The task is to find the pressure at which WO3 (ReO3 type) has a mean nearest-neighbour distance of 1.914 Å, within 0.002 Å. I use PET-OMat-S calculations in UPET 0.3.1 for it. Keep in mind that the setup allows 0, 5, 10 and 20 GPa and nothing else.

I start at 0 GPa and get 1.929 Å. At this point the result is too high, and pressure usually brings the atoms closer together. That points to 10 GPa, and the run there gives 1.902 Å. A straight line through the last two runs reaches the target at about 5.6 GPa. The nearest setting available is 5 GPa, and it gives 1.915 Å. That result is close enough to 1.914 Å, and the search ends after three runs.